## Finding the pressure that gives Ge2CO6 (C222) the lattice parameter b I want

The aim is to locate the pressure for which the lattice parameter b of Ge2CO6 (C222) comes to 8.535 Å within 0.006 Å, using PET-OMat-S+D3(BJ) in UPET. We can run the calculation at 0, 2.5, 5 and 7.5 GPa and at no other setting.

The search begins at 5 GPa, which gives 8.452 Å. The value so far is too low, and since pressure usually shortens the lattice parameters, the next setting to try is 2.5 GPa, which gives 8.492 Å. Drawing a straight line through the two most recent points puts the target near -0.2 GPa, so the next run is at 0 GPa, the closest setting available, and it yields 8.531 Å. This is close enough to the target of 8.535 Å, and the search ends after three runs.